### C-axis lattice thermal conductivity at 300 K of GeC (wurtzite) as a function of pressure

Calculations with PBEsol in GPAW 26.7.0 are used to locate the pressure at which the c-axis lattice thermal conductivity at 300 K of GeC (wurtzite) equals 267.37 W/(m K) to within 2.00 W/(m K). Runs are available only at 0, 1.5, 3 and 4.5 GPa.

The first run, at 0 GPa, gives 240.75 W/(m K). With the first run at an end of the range and its result too low, the remaining candidates lie on one side. 1.5 GPa is run next and gives 252.08 W/(m K). A straight line through the last two runs reaches the target at about 3.5 GPa. The nearest available setting, 3 GPa, gives 262.67 W/(m K). The change was in the right direction but too small. Going further, to 4.5 GPa, gives 272.68 W/(m K). The search ends without a match. Results for 3 GPa and 4.5 GPa, adjacent settings, lie on either side of 267.37 W/(m K), both outside the tolerance. The nearest is 3 GPa at 262.67 W/(m K). Interpolating linearly gives about 3.7 GPa.